Which biaxial strain in the (111) plane puts the minimum direct gap of SrTiO3 (cubic perovskite) where I want it

Target for SrTiO3 (cubic perovskite): a minimum direct gap of 2.710 eV, within 0.008 eV. I change the biaxial strain in the (111) plane and calculate each setting with r2SCAN in Quantum ESPRESSO. I used structures relaxed beforehand with PBEsol. My runs have to be done at one of -3, -2, -1 and 0 %.

I started at 0 % and got 2.795 eV.

My starting point was already at the end of the range, and the result there was too high. That leaves only one direction to go, so the next run was -1 %, which gave 2.760 eV.

The linear estimate from the last two runs is about -2.4 %. I used -2 %, the closest setting, and got 2.709 eV.

This is within tolerance, so the search ends after three runs.

All runs from this entry, in the order I carried them out, are in the table below.

| strain (%) | minimum direct gap (eV) |
|---|---|
| 0 | 2.795 |
| -1 | 2.760 |
| -2 | 2.709 |